Target: a volume per atom of 29.99 Å³ for Ge2SnPb (P-4m2), within 0.02 Å³. The biaxial strain in the (110) plane is varied, and each run is calculated with MACE-MPA-0 in MACE 0.3.16. Runs can be made at -1.5, -1, -0.5 and 0 % and at no other settings.

The run at -0.5 % comes first and gives 30.22 Å³. The value so far is too high. Since stretching a crystal usually gives it more volume, the next setting is -1 %, which gives 30.10 Å³. A straight line through the two latest results meets the target near -1.46 %, so -1.5 % is run next. It gives 29.98 Å³. This is within tolerance of the target, 29.99 Å³, and the search ends after three runs.